# Finding the biaxial strain in the (001) plane at which GaInN2 (Pmn2_1) reaches a target volume per atom

The aim was to find the biaxial strain in the (001) plane that brings the volume per atom of GaInN2 (Pmn2_1) to 13.584 Å³, within a tolerance of 0.040 Å³, on the basis of PBE calculations carried out in VASP 6.6.1. Runs can be carried out only at -2, -1, 0, +1 and +2 %, with no intermediate settings.

The search starts at 0 % with a result of 13.791 Å³.

So far the value is too high. It is known that stretching a crystal usually gives it more volume, and the search therefore continues with -1 %, for which we obtain 13.601 Å³.

The target is met at -1 %, where we obtain 13.601 Å³, after a total of two runs.